This search determined the biaxial strain in the (0001) plane at which the in-plane stress of ZrWC2 (P-6m2) equalled 5.6 GPa within 1.0 GPa, using revPBE in GPAW 26.7.0. At no setting other than -2, -1, +1 and +2 % was a run possible.

The run at -1 % came first and gave -5.9 GPa. The result up to this point was too low. Because more stretching needs more tensile stress, the setting was changed to +2 %. This gave 10.5 GPa. The straight line through the two most recent results crossed the target near +1.1 %. At +1 %, the nearest available setting, the result was 5.5 GPa. The target of 5.6 GPa was thereby met within the tolerance, and the search ended after three runs.